The task is to find which of 12 crystals that contain phosphorus has an estimated Vickers hardness of 3.4 GPa, within 0.1 GPa. The estimated Vickers hardness is calculated for one candidate at a time with MACE-MPA-0 in MACE 0.3.16. Values of formation energy for each candidate, from earlier calculations, are listed below.

```
candidate           formation energy (eV/atom)
Al6As3PN2 (P31m)                         -0.62
AlGa3InBP6 (P1)                          -0.30
Al2Ga2InP5 (Cm)                          -0.46
GaInSbP (Pmm2)                           -0.18
AlInP2 (R3m)                             -0.40
Al7As3P4 (R3m)                           -0.56
GaIn3SbAs2P (Pm)                         -0.22
Al4Sb2AsP (R3m)                          -0.30
B6PN5 (Cm)                               -0.72
In5As4P (Cm)                             -0.24
AlGa5AsP5 (Cm)                           -0.28
Ga2In4SbAs2P3 (Cm)                       -0.23
```

Among crystals that contain phosphorus, a higher formation energy has mostly been found together with a lower estimated Vickers hardness in earlier results. This trend is used to select candidates. For AlGa5AsP5, the first candidate, the calculated estimated Vickers hardness is 5.1 GPa. Above target. Next is In5As4P, with a higher formation energy (-0.24 eV/atom). Result: 3.4 GPa. The result matches the target, which identifies this crystal as the one sought and ends the search.